**Share of Sn replaced by Pb required for a target density in Si8GeSn3 (Cm)**

The share of Sn replaced by Pb at which Si8GeSn3 (Cm) has a density of 4.7 g/cm³ (tolerance 0.1 g/cm³) is determined from a series of MACE-MPA-0 calculations with MACE. Calculations are available only at 0, 33.3, 66.7 and 100 %.

The first run, at 100 %, gives 5.1 g/cm³. Run 1 was placed at a boundary setting and returned a value above the target. All remaining candidates lie on one side of it. The next run, at 33.3 %, returned 4.2 g/cm³. By a linear estimate from the two latest runs, the target lies at about 70 %. The run is made at 66.7 %, the nearest possible setting, and gives 4.7 g/cm³. This satisfies the tolerance for the target value 4.7 g/cm³, and the search ends after three runs.

Runs are tabulated below in the sequence in which they were performed.

| share replaced (%) | density (g/cm³) |
|---|---|
| 100 | 5.1 |
| 33.3 | 4.2 |
| 66.7 | 4.7 |